The isotopically pure lattice thermal conductivity at 300 K of SnO2 (rutile) should come to 27.2 W/(m K), give or take 2.0 W/(m K). We vary the biaxial strain in the (001) plane and compute the isotopically pure lattice thermal conductivity at 300 K with PET-OMAD-S in UPET 0.3.1. Calculations exist for -4.5, -3, -1.5 and 0 % and for no other settings.

First run: −1.5 %, giving 36.4 W/(m K).

This is too high. One run does not show which way to go, so we try −3 %. It gives 31.5 W/(m K).

From the last two runs, a straight line hits the target at roughly −4.3 %. At −4.5 %, the closest setting, the result is 21.9 W/(m K).

We found no setting within the tolerance. The target of 27.2 W/(m K) lies between the values for −4.5 % and −3 %. Of these, −3 % is closer, at 31.5 W/(m K). Interpolating between the two gives roughly −3.7 %.